# Volume per atom of Li2CO3 (C2/c) as a function of biaxial strain in the (100) plane

Calculations with PBE in VASP 6.6.1 are used to determine the biaxial strain in the (100) plane at which Li2CO3 (C2/c) has a volume per atom of 9.884 Å³, within 0.020 Å³. Calculations are available only at -2.25, -1.5, -0.75 and 0 %, so the question can be answered only for these settings.

The search begins at −0.75 %, where the result is 9.996 Å³.

Given that stretching a crystal usually gives it more volume, and that the present value is too high, the setting −1.5 % follows. Its result is 9.896 Å³. That value is acceptable, and the search is complete.